Finding the right strain along [0001] under uniaxial stress for a target minimum direct gap of Zn2SeS (R3m)

At what strain along [0001] under uniaxial stress is the minimum direct gap of Zn2SeS (R3m) equal to 1.35 eV, within 0.01 eV? We settle this with PBEsol calculations in VASP. In this set of calculations, runs are possible at -1.2, 0, +1.2 and +2.4 % and nowhere in between.

At −1.2 %, the first result is 1.47 eV. We started at the edge of the range and landed too high. From here the search can only go one way, so we try +1.2 %. This gives 1.35 eV. That meets the target, so we stop after two runs.